For NbVS4 (single layer), we search for the biaxial strain in its plane that gives a work function of 6.36 eV within 0.01 eV. The calculations use LDA in GPAW. Only the settings 0, +1, +2 and +4 % are open to calculation.

At 0 %, the first run yields 6.24 eV. A first result below the target at the outermost setting leaves only one direction open. The search therefore turns to +1 % and finds 6.28 eV. The last step goes the right way but not far enough, so we continue to +4 % and obtain 6.36 eV. The result meets the target within the tolerance, and the search stops after three runs.